Screening of crystals that contain nitrogen for a set shear modulus

Among 10 crystals that contain nitrogen, a crystal with a shear modulus of 92.18 GPa, within 6.00 GPa, is sought. Each shear modulus comes from a PET-MAD-S 1.6 calculation in UPET 0.3.1, done one candidate after another. Each candidate's formation energy, known from earlier calculations, is given in the following table.

| candidate | structure | formation energy (eV/atom) |
|---|---|---|
| Sn2SN | P4/mmm | 0.42 |
| Ca2AuN | R3m | -0.89 |
| Sc3AlInN5 | P2/m | -1.55 |
| HfMoN2 | Pnnm | -1.12 |
| Hf3NbN4 | C2/c | -1.76 |
| Hf2VCN2 | Immm | -1.44 |
| Al4PN3 | Pm | -1.16 |
| GaIn4Sb3N2 | Imm2 | -0.02 |
| B8PN7 | Pm | -0.97 |
| Nb6Si2CN3 | Amm2 | -0.56 |

The choice is guided by earlier results for crystals that contain nitrogen: those with a higher formation energy mostly have a lower shear modulus.

The first candidate is Sn2SN, with a shear modulus of 37.96 GPa. Since the result is too low, GaIn4Sb3N2 is chosen for its lower formation energy (-0.02 eV/atom). It gives 28.70 GPa. Contrary to the rule of thumb, the value for GaIn4Sb3N2 is further from the target, so more than formation energy matters. The search proceeds. Ca2AuN follows, as its formation energy of -0.89 eV/atom is lower and the last result was too low. The result is 31.63 GPa. Too low. Next comes Hf2VCN2, whose formation energy is lower at -1.44 eV/atom, and it gives 138.73 GPa. Drawing a straight line through the last two results points to a formation energy of about -1.20 eV/atom. Al4PN3, with -1.16 eV/atom, is nearest among those left and gives 89.16 GPa. With the target of 92.18 GPa met within the tolerance, this crystal is the one that was looked for.